Target minimum direct gap in crystals that contain lithium

The question is which of 8 crystals that contain lithium reaches a minimum direct gap of 4.7 eV, with a tolerance of 0.2 eV. Candidates are calculated individually with PBE0@PBE in GPAW. The crystal structures were relaxed with r2SCAN before these calculations. Known values of mean atomic mass for all candidates are listed here.

```json
[
  {"candidate": "LiNbO3 (R-3c)", "mean atomic mass (u)": 29.6},
  {"candidate": "Li2TlSb (Heusler)", "mean atomic mass (u)": 85.0},
  {"candidate": "LiNO3 (R-3c)", "mean atomic mass (u)": 13.8},
  {"candidate": "CaLi2SiO4 (I-42m)", "mean atomic mass (u)": 18.3},
  {"candidate": "Li5AlO4 (Pmmn)", "mean atomic mass (u)": 12.6},
  {"candidate": "SrLiZrNbO6 (F-43m)", "mean atomic mass (u)": 37.5},
  {"candidate": "Li2SiO3 (Cmc2_1)", "mean atomic mass (u)": 15.0},
  {"candidate": "Li2CN2 (I4/mmm)", "mean atomic mass (u)": 10.8}
]
```

The candidates are crystals that contain lithium. For such crystals that contain lithium, earlier results link a higher mean atomic mass with a smaller minimum direct gap in most cases. The choice relies on this link.

The search starts with LiNbO3, which gives 5.2 eV. The value exceeds the target, so the search moves to a higher mean atomic mass. SrLiZrNbO6, at 37.5 u, gives 5.0 eV. To bring the value down, Li2TlSb is calculated next, with a higher mean atomic mass of 85.0 u. It yields 1.0 eV. The search ends without a match. Judging from the results so far and the rule guiding the search, the wanted crystal should have a mean atomic mass between 37.5 u and 85.0 u, but none of the remaining candidates falls in that range. The closest result was that of SrLiZrNbO6, at 5.0 eV.